Which of 8 crystals of space group P4/m that contain carbon has a formation energy of −0.4723 eV/atom, within 0.0090 eV/atom? We calculated the formation energy for one candidate at a time with PBEsol in VASP.

For each candidate, the volume per atom from earlier calculations is as follows:

```
candidate  volume per atom (Å³)
CaHfB4C4                  9.295
CaMnB4C4                  9.691
SrScB4C4                 10.219
LaYB4C4                  10.685
LaNdB4C4                 11.031
LaLuB4C4                 10.476
LaScB4C4                 10.261
CaTiB4C4                  9.067
```

Among earlier results for crystals of space group P4/m that contain carbon, those with a larger volume per atom mostly have a lower formation energy, which guides the choice here. Starting with LaLuB4C4, we obtain −0.4273 eV/atom. The value is too high, so the next candidate, LaYB4C4, has a larger volume per atom (10.685 Å³). It yields −0.4731 eV/atom. That identifies the crystal sought, and no further candidates are needed.